# The mean nearest-neighbour distance of In3Sb2P (I-4m2) as a function of biaxial strain in the (001) plane

At which biaxial strain in the (001) plane does the mean nearest-neighbour distance of In3Sb2P (I-4m2) come to 2.7113 Å, within 0.0007 Å? I answered this with PET-MAD-S 1.6 calculations in UPET. The settings are limited to 0, +0.5, +1 and +1.5 %, so any run has to use one of them.

The search began at +0.5 %, with a result of 2.7155 Å. At this point the result was too high. It is known that stretching a crystal usually moves its atoms apart, and that told me which side to search on. The next setting was 0 %, with a result of 2.7111 Å. Since this lies within the tolerance, no further runs were needed. The search took two runs in total.